Worked example: which of the crystals that contain nitrogen has the wanted band gap

Our target is a band gap of 0.47 eV, with a tolerance of 0.06 eV. The candidates are 12 crystals that contain nitrogen. We compute their band gaps one by one with r2SCAN+D3(BJ) in the unnamed code. The crystal structures were relaxed beforehand with PBE. The table below gives the known mean atomic mass of every candidate.

```json
[
  {"candidate": "ZrHfCN", "structure": "Pmn2_1", "mean atomic mass (u)": 74},
  {"candidate": "Zr3CN2", "structure": "C2/m", "mean atomic mass (u)": 52},
  {"candidate": "YAlGa2N4", "structure": "Pm", "mean atomic mass (u)": 39},
  {"candidate": "Ga3InN4", "structure": "Cm", "mean atomic mass (u)": 48},
  {"candidate": "Y2ScInN4", "structure": "I-4m2", "mean atomic mass (u)": 49},
  {"candidate": "HfTi4N5", "structure": "R-3m", "mean atomic mass (u)": 44},
  {"candidate": "AlGaIn2N4", "structure": "P3m1", "mean atomic mass (u)": 48},
  {"candidate": "Nb3CN2", "structure": "P-6m2", "mean atomic mass (u)": 53},
  {"candidate": "AlIn5N6", "structure": "Cm", "mean atomic mass (u)": 57},
  {"candidate": "Sc4AlInN6", "structure": "C2", "mean atomic mass (u)": 34},
  {"candidate": "Sc2AlN3", "structure": "C2/m", "mean atomic mass (u)": 26},
  {"candidate": "YScN2", "structure": "C2", "mean atomic mass (u)": 40}
]
```

For crystals that contain nitrogen, earlier results link the mean atomic mass to the band gap. A higher mean atomic mass mostly comes with a smaller band gap. The search follows this trend.

The first candidate is AlIn5N6. Its band gap comes out as 0.33 eV. This is too low. So we choose a crystal with a lower mean atomic mass: Zr3CN2, with 52 u. It gives 0.00 eV. With Zr3CN2, the search took a step backwards. The mean atomic mass is evidently not the only influence. We keep searching. We are below the target. We therefore move to a lower mean atomic mass. The candidate HfTi4N5 has 44 u and gives 0.00 eV. The result falls short of the target. The next candidate should have a lower mean atomic mass. We take Sc4AlInN6, whose mean atomic mass is 34 u, and obtain 1.48 eV. The linear estimate gives a mean atomic mass of 41 u. The best match left is YScN2, at 40 u. The calculation gives 0.48 eV. The value matches the target within the tolerance. This crystal is the one sought, found after five runs.